### Which of the crystals that contain carbon has the wanted effective hole mass

Which of 13 crystals that contain carbon has an effective hole mass of 2.6 mₑ, within 0.1 mₑ? To find out, we calculate the effective hole mass with r2SCAN in VASP 6.6.1 for one candidate after another. All crystal structures were first relaxed with PBEsol, and the calculations were then done on those structures.

The minimum direct gap of each candidate is known from earlier calculations and is listed below.

<table>
<tr><th>candidate</th><th>structure</th><th>minimum direct gap (eV)</th></tr>
<tr><td>SiGe2CN4O2</td><td>P1</td><td>4.5</td></tr>
<tr><td>TiSi3C4</td><td>P3m1</td><td>1.3</td></tr>
<tr><td>Si3PbC4</td><td>Cm</td><td>1.9</td></tr>
<tr><td>Si4SnC5</td><td>I-4</td><td>2.5</td></tr>
<tr><td>SiSnC2</td><td>P6_3mc</td><td>2.7</td></tr>
<tr><td>CaCO3</td><td>R-3c</td><td>5.8</td></tr>
<tr><td>CdCN2</td><td>I-42d</td><td>3.2</td></tr>
<tr><td>CsCSN</td><td>Pnma</td><td>4.6</td></tr>
<tr><td>Si5PbC6</td><td>P3m1</td><td>1.2</td></tr>
<tr><td>Au2SeC2SN2</td><td>Pm</td><td>2.6</td></tr>
<tr><td>VAlC2</td><td>R3m</td><td>1.6</td></tr>
<tr><td>Si4SnC5</td><td>P3m1</td><td>2.8</td></tr>
<tr><td>Si3Ge3SnC</td><td>Cm</td><td>0.4</td></tr>
</table>

Earlier results for crystals that contain carbon show that those with a larger minimum direct gap mostly have a larger effective hole mass. This guides the choice of the next candidate.

First we calculate Au2SeC2SN2, which gives 0.9 mₑ. The value lies below the target. The next candidate, SiGe2CN4O2, has a larger minimum direct gap of 4.5 eV and yields 1.6 mₑ. Too low. Moving to a larger minimum direct gap, the search takes CaCO3, at 5.8 eV, which returns 2.6 mₑ. This is the crystal we were looking for, and the search ends here.